For Si (diamond), we search for the share of Si replaced by Ge at which the lattice parameter c equals 5.4350 Å within 0.0100 Å. All runs use Tersoff in LAMMPS 22 Jul 2025. The set of possible settings consists of 0, 25, 50, 75 and 100 % and nothing in between.

We start at 50 % and obtain 5.5416 Å. This exceeds the target, and one point cannot tell the direction. A second run at 25 % gives 5.4753 Å. A straight line through the last two runs reaches the target at about 10 %. The nearest available setting, 0 %, gives 5.4316 Å. With this run the target 5.4350 Å is met within the tolerance. The search is complete after three runs.